# Biaxial strain in the (0001) plane needed to reach a target strain normal to the plane in GeSn (P3m1)

For GeSn (P3m1), the question is which biaxial strain in the (0001) plane gives a strain normal to the plane of −0.617 %, within 0.100 %. Calculations with PET-OMAD-S, run in UPET 0.3.1, are used to answer it. The runs were limited to -2, -1, +1 and +2 %, and any answer has to be chosen from among these settings.

Run one is made at −2 %. It gives 1.357 %.

The value so far is too high. Since a crystal that is stretched in a plane usually gets thinner across it, the next setting to try is +1 %, which gives −0.611 %.

The value is within the tolerance, which completes the search after two runs.